I tried to identify which of 12 crystals that contain tantalum has a density matching 16.18 g/cm³ within 0.40 g/cm³. For this I ran MS2 calculations in VASP, one candidate at a time. The table below lists the mean atomic mass of each candidate, which was already known.

| candidate | structure | mean atomic mass (u) |
|---|---|---|
| Ba2TaBiO6 | Pmm2 | 76.06 |
| TaInO4 | P2/c | 59.96 |
| ZrTa3C4 | Cmmm | 85.26 |
| Ta3Rh | Pm-3n | 161.44 |
| Ta3Nb5 | Pmmm | 125.92 |
| TaWO4 | I-4m2 | 71.46 |
| TaCo2Ir | P4/mmm | 122.76 |
| TaSbO5 | P2/m | 54.67 |
| TaB2 | P6/mmm | 67.52 |
| Li2TaNbO6 | I4mm | 38.37 |
| Ta2AlRu3 | P4/mmm | 115.35 |
| TaMo2 | P4/mmm | 124.28 |

My choice was guided by a trend in earlier results for crystals that contain tantalum: those with a higher mean atomic mass mostly also have a higher density.

I began the search with TaWO4 and obtained 10.62 g/cm³. To bring the result up, I went to Ta3Nb5, which has a higher mean atomic mass (125.92 u). Its result was 11.68 g/cm³. This was too low, so I chose a crystal with a higher mean atomic mass next: Ta3Rh, whose mean atomic mass is 161.44 u. It gave 16.07 g/cm³. I took this crystal as the answer, having made three runs.